### Which strain along [001] under uniaxial stress gives Ti2Al5Ag (P2) the mean nearest-neighbour distance we want?

At which strain along [001] under uniaxial stress does the mean nearest-neighbour distance of Ti2Al5Ag (P2) reach 2.7219 Å, to within 0.0020 Å? Calculations with PET-OMAD-S in UPET 0.3.1 can answer that. Runs are possible at -2, -1, 0, +1 and +2 %, and at no other settings.

The search opens at 0 %, with a result of 2.7311 Å. With the value too high and no direction yet known, the next calculation goes to +2 %. It returns 2.7100 Å. By a linear estimate from the last two runs, the target lies near +0.9 %. The run at +1 %, the nearest setting available, gives 2.7207 Å. Close enough: the search is complete.